**Searching crystals that contain indium for a chosen band gap**

This search goes through 8 crystals that contain indium to find one with a band gap of 0.9 eV, within 0.1 eV. The band gap is calculated with AM05+U in VASP 6.6.1, one candidate at a time. These calculations start from structures that had already been relaxed with PBEsol. As a starting point, the known mean atomic mass of every candidate is listed in the table below.

| candidate | mean atomic mass (u) |
|---|---|
| In2CdSe4 (I-4) | 94 |
| CaIn2Se4 (I-4) | 84 |
| In2HgSe4 (I-4) | 107 |
| TaInO4 (P2/c) | 60 |
| AlInCu2O4 (C2/m) | 42 |
| ZnIn2Se4 (I-4) | 87 |
| GaInCu2O4 (C2/m) | 47 |
| ScInCu2O4 (C2/m) | 44 |

Here a trend helps: among crystals that contain indium, a higher mean atomic mass mostly goes with a smaller band gap, according to earlier results. This guides which candidate to try next. To start, we calculate ZnIn2Se4 and obtain 1.1 eV. Because the result is too high, we choose In2CdSe4, whose mean atomic mass of 94 u is higher. Its result is 0.9 eV. Here we have found the crystal we wanted, after two runs.